Search over pressure for a given Drude plasma energy of MgAg (CsCl type)

The aim is to find the pressure at which the Drude plasma energy of MgAg (CsCl type) reaches 8.943 eV, within 0.020 eV. This is determined from PBEsol calculations in the unnamed plane-wave code. No runs can be made at settings other than 0, 5, 10 and 15 GPa.

The initial run is at 0 GPa. It gives 8.501 eV.

Starting from an extreme setting gave a value that is too low. That leaves settings on one side only, and the next run, with 5 GPa, gives 8.669 eV.

The last two runs define a straight line that meets the target at about 13.2 GPa. Running at the nearest available setting, 15 GPa, gives 8.938 eV.

This run is within the tolerance. No further settings are tried.